VASP 6.6.1 calculations with r2SCAN+rVV10 guide the search. The target is an in-plane stress of 4.3 GPa for LaTiO3 (cubic perovskite), within 0.9 GPa. We vary the biaxial strain in the (001) plane. Our data set gives results at -2.4, -1.2, +1.2 and +2.4 % only.

We start at -1.2 %. The result is -4.5 GPa. Here more stretching needs more tensile stress. Our result is too low, so +2.4 % is the sensible next step. It yields 8.0 GPa. A straight line through the last two runs reaches the target at about +1.3 %. The nearest available setting is +1.2 %. It gives 4.0 GPa. We are within the tolerance now, and the search stops after three runs.